The search covers 14 crystals of space group P3m1 for a maximum zone-centre phonon frequency without LO shift of 300.6 cm⁻¹ ± 20.0 cm⁻¹. Each candidate is calculated separately with PET-OMat-S in UPET 0.3.1.

Candidates and their mean atomic mass, known beforehand:

```
candidate   mean atomic mass (u)
TaCr3CN3                    48.9
YGa3N4                      44.3
Al8P3N5                     23.7
Ga2InAsP2                   65.2
HgPb3S4                    118.8
SnC                         65.4
Al4AsP3                     34.5
Si3Pb2C5                    55.9
Zr3HfNb2N6                  60.2
EuSnN2                      74.7
LiInTe2                     94.2
NiPt2Rh                    137.9
Ti3Nb5C4                    54.7
Pb3TeSeS                   143.4
```

Earlier results for crystals of space group P3m1 show that those with a higher mean atomic mass mostly have a lower maximum zone-centre phonon frequency without LO shift. This guides the choice of the next candidate.

First run: Al8P3N5, giving 774.3 cm⁻¹. The result is above target. Next is LiInTe2, with a higher mean atomic mass of 94.2 u, giving 295.9 cm⁻¹. The target is met within the tolerance, and this crystal ends the search.